This page tracks a search through 11 crystals of space group I-4m2 for an elastic constant C44 of 27 GPa within 3 GPa, with each candidate calculated separately in SevenNet at the SevenNet-l3i5 level.

Below is the mean nearest-neighbour distance of every candidate as obtained in earlier calculations.

| candidate | mean nearest-neighbour distance (Å) |
|---|---|
| AlGa2N3 | 1.9359 |
| MgCd2Se2S | 2.5914 |
| YSc2InN4 | 2.2688 |
| AlGa2Sb3 | 2.6801 |
| ScTaO4 | 2.0081 |
| MgHg2Te2Se | 2.7848 |
| AlGa2As3 | 2.4884 |
| Li2LuInO4 | 2.1967 |
| TiVO4 | 1.9395 |
| TiSi2SnO8 | 1.7101 |
| AlGa2P3 | 2.3768 |

Among crystals of space group I-4m2, a larger mean nearest-neighbour distance has mostly gone together with a lower elastic constant C44 in earlier results. We use this to choose the next candidate. The first candidate is Li2LuInO4, and its elastic constant C44 comes out as 65 GPa. Because the result is too high, we choose AlGa2As3 next, whose mean nearest-neighbour distance of 2.4884 Å is larger. Its value is 38 GPa. A linear estimate based on the last two results points to a mean nearest-neighbour distance of about 2.6072 Å. Among the candidates still open, MgCd2Se2S (2.5914 Å) is nearest, giving 23 GPa. The search ends here without a match. Going by the results so far and the rule that guided the search, the crystal we are after should have a mean nearest-neighbour distance between 2.4884 Å and 2.5914 Å, but none of the candidates we have not yet tried falls in that range. The closest result came from MgCd2Se2S, at 23 GPa.